**Finding the biaxial strain in the (0001) plane that gives GaIn3Se2S2 (P3m1) a target band gap**

The target here is a band gap of 0.471 eV for GaIn3Se2S2 (P3m1), accepted within 0.030 eV. Runs at different values of the biaxial strain in the (0001) plane are calculated with r2SCAN+D3(BJ) in VASP until one meets it. Before these calculations, the structures had been relaxed with a different method, PBE+D3(BJ). Calculations are possible at -1.5, 0, +1.5 and +3 %. Settings in between these values are not covered.

The search starts at +1.5 %, where the result is 0.634 eV.

That is higher than needed. To find out which way to go, a second run is made at +3 %, with the result 0.469 eV. This value matches 0.471 eV within the tolerance, which ends the search.